You wanted to know which of the 9 crystals that contain palladium has a density of states near the Fermi level of 2.0 states/eV per atom, within 0.1 states/eV per atom. Since the density of states near the Fermi level has to be calculated for one candidate at a time, I ran them one after another with WC in Elk 10.4.9. The crystal structures themselves had been relaxed beforehand with PBE. The table below lists the mean atomic mass of each candidate, which was already known.

```
candidate   structure  mean atomic mass (u)
CuPd3            Pmmm                  95.7
LaPd2As2       I4/mmm                 100.3
Pd3IrSi4         P4mm                  78.0
LiPdSi2          Cmcm                  42.4
FePd3      Cu3Au type                  93.8
Pd3Pt      Cu3Au type                 128.6
MnPd3      Cu3Au type                  93.5
ZrPd6Mo          Pmm2                 103.2
Pd3PtSi4         P4mm                  78.3
```

Among crystals that contain palladium, a higher mean atomic mass has mostly gone with a higher density of states near the Fermi level in earlier results, which helped decide which candidate to try.

I started with Pd3IrSi4, whose density of states near the Fermi level came out at 0.2 states/eV per atom. That is too low, so next I took a crystal with a higher mean atomic mass: Pd3Pt, whose mean atomic mass is 128.6 u. It gave 2.0 states/eV per atom. That makes this crystal the one being looked for, and the search stops here.